The question here is at which biaxial strain in the (0001) plane the minimum direct gap of Ga4SeS3 (P3m1) reaches 2.68 eV, within 0.03 eV. I answered it with PBE0@PBE calculations in GPAW. These values were computed on structures that had already been relaxed with PBE+D3(BJ). Keep in mind that we can run it at -0.75, 0, +0.75 and +1.5 %, and at no other setting.

Starting at 0 %, the result was 2.86 eV. This is above the target, but a single run doesn't show which way to move. A second run at +0.75 % gave 2.67 eV.

This result is close enough to 2.68 eV, so no further runs are needed. The search took two runs in total. Between the runs, an interpolation puts exactly 2.68 eV at about +0.711 %.